The question is which of 14 crystals that contain gallium reaches a band gap of 1.419 eV within 0.060 eV. Each candidate gets its own PBEsol+D3(BJ) calculation in GPAW. I used structures relaxed with PBEsol as input for these calculations.

I already have the mean atomic mass for all candidates, as follows.

| candidate | structure | mean atomic mass (u) |
|---|---|---|
| AlGa2In2As5 | C2 | 77.07 |
| GaInSbAs | P3m1 | 95.31 |
| AlGa2In2As5 | Cm | 77.07 |
| Al2GaAs2P | P3m1 | 50.75 |
| GaIn4P5 | Imm2 | 68.39 |
| GaIn2Sb3 | I-4m2 | 110.77 |
| Ga2SbN | Pm | 68.80 |
| Al2GaAsP2 | I-4m2 | 43.43 |
| GaInO3 | Cm | 46.51 |
| Ga5SbAs2P2 | Cm | 68.22 |
| Al3Ga2InAs3P3 | Cm | 54.41 |
| AlGa2N3 | Cm | 34.74 |
| GaCuTe2 | I-42d | 97.12 |
| Al3GaB2Sb6 | P31m | 75.24 |

For crystals that contain gallium, earlier results suggest that the band gap is mostly smaller when the mean atomic mass is higher. I pick the next candidate with this in mind.

I start with Ga2SbN, which gives 0.000 eV.

That is too low, so I take a crystal with a lower mean atomic mass: AlGa2N3, with 34.74 u. It gives 2.488 eV.

Going by a straight line through the last two results, the target lies near a mean atomic mass of 49.37 u. The closest remaining candidate is Al2GaAs2P, at 50.75 u, which gives 1.174 eV.

The last two results define a straight line that reaches the target at a mean atomic mass of about 47.76 u. Of the candidates not yet calculated, GaInO3 (46.51 u) is closest, and its result is 1.405 eV.

So this is the one, found after four runs.